## The density across crystals that contain iridium and the search for a desired value

Calculations with the unnamed code, using r2SCAN+rVV10, are performed candidate by candidate in order to find which of 9 crystals that contain iridium has a density of 21.6 g/cm³, within 0.5 g/cm³. The candidates, together with their mean atomic mass, already known, are set out below.

| candidate | structure | mean atomic mass (u) |
|---|---|---|
| NiIrSn4 | P4/mmm | 121.0 |
| Ir4W | I4/m | 190.5 |
| V7Ir | I4/mmm | 68.6 |
| NbIr3 | Cu3Au type | 167.4 |
| Mn3Ir | P6_3/mmc | 89.3 |
| NiIrGe | P4/nmm | 107.8 |
| TaIr5 | C2/m | 190.3 |
| Ir3SiO8 | Immm | 61.1 |
| Ir4SiGe3 | Cm | 126.9 |

Which candidate to try is decided with reference to crystals that contain iridium, for which earlier work shows that a higher mean atomic mass is mostly accompanied by a higher density.

The calculation for Mn3Ir, the first candidate, yields 13.1 g/cm³. To raise the result, a candidate with a higher mean atomic mass is needed, and NbIr3 (167.4 u) is calculated next, giving 18.9 g/cm³. The value lies below the target, and Ir4W, whose mean atomic mass of 190.5 u is higher, is tried next. The result is 22.0 g/cm³. This is the crystal that was looked for, and no further candidates need be examined.